Which of 10 crystals that contain nitrogen has a band gap of 3.4 eV, within 0.1 eV? We calculate the band gap with r2SCAN+SOC in VASP, one candidate at a time.

From earlier calculations, each candidate has a known mean nearest-neighbour distance. The table collects them.

```
candidate           mean nearest-neighbour distance (Å)
HfN (rock salt)                                  2.2561
ZrN (rock salt)                                  2.2941
HfTi4CN4 (R3m)                                   2.1494
InB2PN2 (P3m1)                                   1.6694
Sc2AlInN4 (P4/mmm)                               2.1062
NaSeCN (R3m)                                     1.6866
InN (zinc blende)                                2.1666
Sc2AlGaN4 (P4/mmm)                               2.1412
ScN (rock salt)                                  2.2538
NaCSN (R3m)                                      1.6327
```

Earlier results for crystals that contain nitrogen link the two properties the opposite way: a larger mean nearest-neighbour distance mostly comes with a smaller band gap. This holds for crystals that contain nitrogen, and we use it to guide the choice.

We begin with InN and get 0.0 eV. This is too low, so we go to a crystal with a smaller mean nearest-neighbour distance. That is NaCSN, with 1.6327 Å. Its result is 4.1 eV. A straight line through the last two results puts the target at a mean nearest-neighbour distance of about 1.7239 Å. Of the crystals left, NaSeCN comes nearest, at 1.6866 Å. It gives 3.5 eV. So the search ends here, after three runs. This is the crystal we wanted.